Among 12 crystals of the CsCl type, which one has a band gap of 3.22 eV, within 0.20 eV? r2SCAN+rVV10 calculations in the unnamed plane-wave code are run for one candidate at a time. For every candidate, the mean atomic mass is already known. It is listed below.

```
candidate  mean atomic mass (u)
CsH                          67
KCl                          37
LaN                          76
HfOs                        184
KBr                          60
KI                           83
KF                           29
MgO                          20
AgCl                         72
SrTe                        108
ScRu                         73
RbCl                         60
```

For crystals of the CsCl type, earlier results indicate that the band gap is mostly smaller where the mean atomic mass is higher. The search uses this to decide which candidate to try.

The first candidate is KCl. Its band gap is 5.87 eV.

That is too high. So the next candidate has a higher mean atomic mass: LaN, with 76 u. It gives 0.00 eV.

This is too low. The next candidate is KBr, whose mean atomic mass is lower, at 60 u. It gives 4.80 eV.

By a straight line through the two latest results, the target lies near a mean atomic mass of 65 u. CsH is closest among the rest, at 67 u, and gives 3.13 eV.

This is the one that was looked for, with the target of 3.22 eV met.